The question was at which biaxial strain in the (001) plane the density of Ga3In2As5 (Imm2) reaches 5.395 g/cm³, within 0.007 g/cm³. I answered it with PBEsol calculations in VASP. The setup allows runs at 0, +1, +2 and +3 %, but not at any other setting.

I started at 0 %, which gave 5.447 g/cm³. With the current value too high, and given that stretching a crystal usually lowers its density, the sensible next step was +1 %. It produced 5.394 g/cm³. With that, the target of 5.395 g/cm³ is met within the tolerance, and the search is done. Interpolating between the runs, exactly 5.395 g/cm³ would be reached at about +0.98 %.